The target is a density of 4.34 g/cm³ for Zr3Se2S4 (P-1), with a tolerance of 0.01 g/cm³. The biaxial strain in the (001) plane is varied between runs, each calculated with r2SCAN+D3(BJ) in VASP. At settings other than -0.5, 0, +0.5 and +1 %, no runs could be done.

The first run, at -0.5 %, gives 4.38 g/cm³. It is known that stretching a crystal usually lowers its density. With the current value too high, the search therefore moves to +0.5 %, where the result is 4.31 g/cm³.

A straight line fitted through the two latest points meets the target near +0.07 %. The closest setting available, 0 %, yields 4.35 g/cm³. This lies within the tolerance, and the search ends after three runs.

The runs described above are listed below in the order in which they were carried out.

```
strain (%)	density (g/cm³)
-0.5	4.38
0.5	4.31
0	4.35
```